An effective hole mass to order: choosing from crystals that contain gallium

My aim was a crystal with an effective hole mass of 0.61 mₑ, within 0.04 mₑ, chosen from 15 crystals that contain gallium. I calculated each candidate's effective hole mass in turn with PBEsol in VASP.

Before choosing, it helps to look at the band gap of the candidates, which earlier calculations have already supplied. The table below gathers them.

```
candidate           band gap (eV)
ScGa2B3N6 (Cm)                2.4
Al4GaSb5 (I-4)                1.0
Ga5In2N7 (I-4m2)              0.7
Al2GaBAs4 (P-42m)             0.5
Ga4InP5 (I-4)                 1.5
AlGaAg2Se2S2 (P-4)            1.0
ScGa2InN4 (R-3m)              1.3
AlGa2InSb2AsP (Cm)            0.4
Sc3Al4GaO12 (R3)              4.6
Sc2Al2GaInN6 (P1)             2.0
Sc6GaInN8 (C2/m)              0.5
Al3Ga3InP7 (Cm)               1.4
MgGaInTe4 (I-4)               1.2
Ga7As3P4 (Cm)                 1.2
AlGa5In2N8 (Cm)               1.2
```

In earlier results for crystals that contain gallium, a larger band gap is mostly paired with a larger effective hole mass. I used that pattern to decide which candidate to try.

The search opens with MgGaInTe4, whose effective hole mass turns out to be 0.24 mₑ.

The value is too low, so the next candidate has a larger band gap: ScGa2B3N6, at 2.4 eV, giving 1.64 mₑ.

Fitting a straight line to the last two results suggests a band gap of about 1.5 eV. The nearest remaining candidate, Ga4InP5 with 1.5 eV, gives 0.19 mₑ.

Drawing a straight line through the last two results, I expect the target near a band gap of 1.8 eV. The closest candidate left is Sc2Al2GaInN6, at 2.0 eV, which gives 0.63 mₑ.

This is the crystal I was looking for, and the search ends after four runs.